Target density for PbTiO3 (cubic perovskite): search over pressure

At which pressure does the density of PbTiO3 (cubic perovskite) come to 8.43 g/cm³, within 0.08 g/cm³? Calculations with PBE in the unnamed plane-wave code are used to answer this. Calculations are available only at the following settings: -2, -1, 0, 1.8, 4.2, 9, 18, 30, 45 and 60 GPa.

The first run, at 45 GPa, gives 9.61 g/cm³. It is known that pressure raises the density. As the value was too high, the search moved to 4.2 GPa, and the result was 8.25 g/cm³. A linear estimate based on the last two runs points to about 9.6 GPa, and the nearest available setting, 9 GPa, yields 8.45 g/cm³. This is within the tolerance, and the search was stopped after three runs.